Finding the biaxial strain in the (001) plane that gives Nb2O5 (C2/m) a chosen density

The aim is to find the biaxial strain in the (001) plane at which Nb2O5 (C2/m) has a density of 4.76 g/cm³, within 0.01 g/cm³. Each run is a PET-MAD-S 1.6 calculation in UPET 0.3.1. Only -3.6, -2.4, -1.2 and 0 % are possible as settings for the runs.

A first run at -2.4 % gives 4.66 g/cm³. The current result is too low, and stretching a crystal usually lowers its density. The search therefore continues with -3.6 %, which gives 4.76 g/cm³. That meets the target within the tolerance, so the search finishes with two runs.